Task: determine the biaxial strain in the (0001) plane for which the density of LiTaO3 (R3c) equals 7.181 g/cm³ to within 0.010 g/cm³, using PBE calculations in VASP 6.6.1. Restrict the search to -1, -0.5, 0, +0.5 and +1 %, since these are the only settings at which runs can be carried out.

The first run, at 0 %, gives 7.226 g/cm³. The current result is too high. Given that stretching a crystal usually lowers its density, +1 % is the sensible next choice, and it yields 7.124 g/cm³. A straight line through the two latest results meets the target near +0.44 %, so the next run is at +0.5 %: 7.175 g/cm³. The result agrees with the target of 7.181 g/cm³ within the tolerance, so no further runs are needed.